Screening crystals that contain thallium for a target volume per atom

Among 11 crystals that contain thallium, one with a volume per atom of 30.3 Å³ ± 0.7 Å³ is sought. Each candidate is calculated in turn, using PBE in VASP 6.6.1.

The table lists the mean atomic mass of each candidate, known beforehand.

```
candidate            mean atomic mass (u)
AlTlAsP (P3m1)                      84.31
AlTlNi6N2 (P4/mmm)                  61.15
AlTlSiO4 (P6_3)                     46.21
Tl5BiSb4 (I-4m2)                   171.79
Na4Tl3Cu (P-4m2)                    96.08
TlBiSe2 (R-3m)                     142.83
Tl2HCl (P4/mbm)                    111.30
TbTl2Ni4Si4 (I-42m)                 83.16
TaNbTl6Se8 (P-43m)                 133.24
K2TlRuF6 (Fm-3m)                    49.76
InTl4AgH8 (Cmmm)                    74.88
```

The choice relies on earlier results for crystals that contain thallium: where the mean atomic mass is higher, the volume per atom is mostly larger. Candidate 1, AlTlNi6N2: volume per atom 11.4 Å³. The value is too low. TlBiSe2, with a higher mean atomic mass of 142.83 u, comes next and gives 30.8 Å³. This is the crystal that was sought. The search ends.